I am looking for a crystal among 14 crystals that contain lanthanum whose elastic constant C13 is 84 GPa, give or take 4 GPa. Each candidate is calculated separately with PBEsol in CP2K.

The table below lists the volume per atom of each candidate from earlier calculations.

| candidate | structure | volume per atom (Å³) |
|---|---|---|
| Ca3La3CdPb | R-3m | 32.55 |
| LaLuO3 | P-6m2 | 19.79 |
| LaNbGe3 | P6_3/mmc | 20.86 |
| LaLuO3 | P3m1 | 14.41 |
| KLaTi2O6 | P4/mmm | 11.86 |
| LaTlSe2 | R-3m | 31.37 |
| LaScO3 | P-6m2 | 18.48 |
| LaClO | P4/nmm | 19.23 |
| La2O3 | P-3m1 | 16.28 |
| LaTeF | P4/nmm | 23.27 |
| KLaHf2O6 | P4/mmm | 13.49 |
| Ca3La3Pb2 | R-3m | 32.77 |
| LaIrPb3 | I4mm | 28.12 |
| Ca3La3Cd2 | R-3m | 32.39 |

Earlier results for crystals that contain lanthanum show that those with a larger volume per atom mostly have a lower elastic constant C13. This relation guides the choice among the candidates.

Starting with Ca3La3Pb2, I obtain an elastic constant C13 of 13 GPa. The value lies below the target, which points to a smaller volume per atom. The next candidate is La2O3, with 16.28 Å³, and it yields 85 GPa. The result meets the target value 84 GPa, so this is the crystal I was looking for.